We search among 15 films that contain arsenic for one with an ionisation energy of 5.221 eV. A difference of 0.040 eV is allowed. Each candidate is calculated in turn with r2SCAN in GPAW 26.7.0. The atomic positions and cells had been relaxed with PBEsol before these runs.

We already have the band gap for all candidates from earlier calculations. They are listed below.

| candidate | crystal structure | film | band gap (eV) |
|---|---|---|---|
| AlGa2AsP2(100) | I-4m2 | 3.9 Å | 2.101 |
| AlAs(110) | – | 14 Å, As at the surface | 1.153 |
| AlGa2SbAs2(11-20) | P3m1 | 4.1 Å | 1.824 |
| Al3AsP2(11-20) | P3m1 | 9.8 Å | 1.198 |
| BeGeAs2(11-20) | R3m | 3.8 Å | 1.115 |
| Ga2AsCl(100) | Pmn2_1 | 4.0 Å | 1.487 |
| Al2Ga4Sb3As3(11-20) | – | 8 Å, Sb at the surface | 0.737 |
| GaAs(110) | zinc blende | 10.0 Å | 1.037 |
| AlGa3As2P2(010) | Cm | 9.8 Å | 1.137 |
| Cd2AsCl(11-20) | R3m | 4.4 Å | 2.213 |
| Al2AsP(11-20) | R3m | 7.9 Å | 1.550 |
| AlGa2As3(010) | Imm2 | 18.1 Å | 1.181 |
| Al2GaAs3(010) | Imm2 | 12.1 Å | 1.311 |
| Li3As(111) | Cu3Au type | 4.5 Å | 0.195 |
| Al2In3As5(100) | Imm2 | 4.2 Å | 1.925 |

Earlier results hold a useful hint for films that contain arsenic. Those with a larger band gap tend to have a higher ionisation energy. So the band gap guides the search. The search begins with Cd2AsCl(11-20), which gives 5.757 eV. This lies above the target. So we move to a smaller band gap. Al2AsP(11-20) has 1.550 eV and gives 5.844 eV. Against the rule of thumb, Al2AsP(11-20) takes us away from the target. The band gap is not the only factor. The search continues. Since the value is above the target, a crystal with a smaller band gap is chosen next. This is Al2Ga4Sb3As3(11-20), at 0.737 eV, and it gives 4.744 eV. The straight line through the last two results reaches the target at a band gap of about 1.090 eV, and BeGeAs2(11-20) (1.115 eV) is closest among those left. It gives 5.558 eV. Linear estimate puts the band gap at about 0.959 eV, so GaAs(110) (1.037 eV) is next. It gives 5.198 eV. This crystal meets the target of 5.221 eV. The search ends after five runs.